Which of 12 crystals that contain calcium has an elastic constant C12 of 29 GPa, within 2 GPa? To find out, the elastic constant C12 is calculated with SevenNet-l3i5 in SevenNet, one candidate at a time. For every candidate, the mean nearest-neighbour distance is known from previous calculations, as the following table shows.

```
candidate,structure,mean nearest-neighbour distance (Å)
CaSc2ZrO6,R3,2.0997
CaYAsS,P4/mmm,2.8866
CaHfO2F2,R3m,2.1610
Na2Ca6BiSbO12,R-3,2.1751
Ca3TiAs2C,P-6m2,2.6418
CaZn2Ga2,P4/nmm,2.6652
Ca2ZnCdO4,P4/mmm,2.3432
CaAsO3,Fm-3m,2.0579
CaZrNi2Sb2,R3m,2.6498
BaCa2F6,P-3m1,2.3897
CaSiB12,P4/mmm,1.8578
CaMg2Bi2,P-3m1,3.0225
```

For crystals that contain calcium, previous calculations show that those with a larger mean nearest-neighbour distance usually have a lower elastic constant C12, and the search makes use of this trend.

First in line is CaAsO3, with a calculated elastic constant C12 of 102 GPa.

Being too high, the result points towards a larger mean nearest-neighbour distance, so CaMg2Bi2 is tried next. Its mean nearest-neighbour distance is 3.0225 Å, and it yields 29 GPa.

With that, the target of 29 GPa is met within the tolerance, and the search has found its crystal after two runs.